# The share of As replaced by Bi at which LiMgAs (half-Heusler) reaches a target transverse speed of sound

Runs with PBEsol in SIESTA are used to find the share of As replaced by Bi at which LiMgAs (half-Heusler) has a transverse speed of sound of 3.55 km/s, to within 0.07 km/s. Calculations are available only at the following settings: 0, 25, 50, 75 and 100 %.

At 25 %, the first run yields 2.99 km/s. This is too low, and one run does not show which way to move, so a second run is made at 50 %. It gives 2.61 km/s. That moved away from the target, so the search turns to 0 %, on the opposite side, which gives 3.52 km/s. This value is acceptable, being within the tolerance, and the search concludes with three runs in all.